The search covered 15 crystals that contain nitrogen, and the aim was a shear modulus of 90.88 GPa, within 4.00 GPa. The shear modulus was obtained for each candidate in turn with MACE-MPA-0 in MACE.

Earlier calculations had already given the formation energy for every candidate. These values are collected below.

```
candidate     structure  formation energy (eV/atom)
Ta3Nb4VC5N3          Cm                       -0.48
Al3InAs2N2         P3m1                       -0.46
ZrHfTi2Mo2N6         Pm                       -1.26
ZrHf2Si2GeN8         C2                       -1.06
TiAlN2             P3m1                       -1.40
Ta2V2CN3           C2/m                       -0.87
Ti3CN2             C2/c                       -1.52
Ta2NbCN2           Amm2                       -0.74
Ti2NbN3           P-3m1                       -1.53
DyYN2            P4/mmm                       -1.76
Li2GeSnN2O2          Pc                       -1.12
Ge3Sn3N8             C2                        0.12
Zr3VCN3            Amm2                       -1.34
Si3N2O3          Cmc2_1                       -1.81
Ta5V3N8            Fmm2                       -0.98
```

In choosing among the candidates, use was made of earlier results for crystals that contain nitrogen: those with a higher formation energy had mostly shown a lower shear modulus.

1. The first crystal calculated was Zr3VCN3. Its shear modulus came out at 120.74 GPa.
2. This was too high, so a crystal with a higher formation energy was taken next: Ta5V3N8, whose formation energy was -0.98 eV/atom. It gave 131.29 GPa.
3. With Ta5V3N8, the search moved away from the target, contrary to the rule of thumb. The formation energy clearly did not account for everything, and the search continued. Since the result was too high, the search moved to Al3InAs2N2, a crystal with a higher formation energy of -0.46 eV/atom. Its value was 29.33 GPa.
4. A straight line through the last two results put the target at a formation energy of about -0.77 eV/atom. Of the candidates left, Ta2NbCN2 came nearest, at -0.74 eV/atom, and it gave 92.66 GPa.

With this, the crystal in question had been found, and the search concluded.